Screening of crystals that contain aluminium for a target band gap

The task is to find, among 14 crystals that contain aluminium, one whose band gap equals 7.5 eV within 0.2 eV. Each candidate is calculated in turn with GPAW at the PBEsol level. The crystal structures were relaxed beforehand with PBE.

Each candidate is listed with its mean atomic mass, which is known beforehand.

```
candidate,mean atomic mass (u)
LaYScAlO6 (R3),39.57
AlF3 (Cmcm),20.99
Al6Sb3As2P (Cm),59.00
Al5InWO12 (P1),32.92
Al3NiRhIr (P4mm),72.46
MnAlO3 (P-1),25.98
ScAl2GaSiO8 (Cm),24.98
ScAlBi2O6 (P-6m2),58.59
AlInO3 (R3c),37.96
Nb6AlIn (Pm-3),87.40
Ba4TaNbAl2O12 (I4/mmm),53.46
ScAl2Ga3N6 (P31m),32.68
Ti4Al7Pt (Pmmm),47.95
TiCrAlC (P-3m1),34.71
```

For crystals that contain aluminium, a smaller band gap has mostly been found together with a higher mean atomic mass in earlier results, and candidates are chosen on this basis.

A first calculation is made for AlInO3, giving 2.2 eV. As the value lies below the target, AlF3 is selected, having a lower mean atomic mass of 20.99 u. It gives 7.4 eV. This crystal is accordingly taken as the one that was looked for, and no further crystals are examined.